Calculations with PBEsol in VASP 6.6.1 are used to find the strain along [010] under uniaxial stress at which the transverse strain of NbW (Cmmm) comes to -0.56 %, within 0.06 %. The available runs cover -1.5, -0.75, +0.75 and +1.5 % and nothing in between.

At -0.75 %, the first calculation yields 0.28 %. The value so far is too high. Since a crystal that is stretched in one direction usually shrinks across it, the next setting to try is +0.75 %, which gives -0.27 %.

The last two results, joined by a straight line, suggest about +1.54 %. At +1.5 %, the nearest setting on offer, the value is -0.54 %. This lies close enough to the target to end the search.